# Finding the biaxial strain in the (001) plane at which NbRuO4 (Cmmm) reaches a given net spin moment per atom

At which biaxial strain in the (001) plane does NbRuO4 (Cmmm) have a net spin moment per atom of 0.170 μB, within 0.001 μB? The calculations below, done with PBE in VASP 6.6.1, answer this. We can only run the calculations at -2.4, -1.2, 0, +1.2 and +2.4 %.

Starting at +2.4 % gives 0.183 μB. With the first run at the limit of the range giving a value that was too high, every remaining setting lies on one side of it. Next in line was +1.2 %, which gave 0.173 μB.

Since the last step helped but not enough, the next setting is 0 %, which gives 0.166 μB. Between the neighbouring settings 0 % and +1.2 %, the result crosses 0.170 μB, but neither one is within the tolerance. So no available setting meets the target. The closest result is 0.173 μB, from +1.2 %. Linear interpolation puts 0.170 μB at about +0.7 %.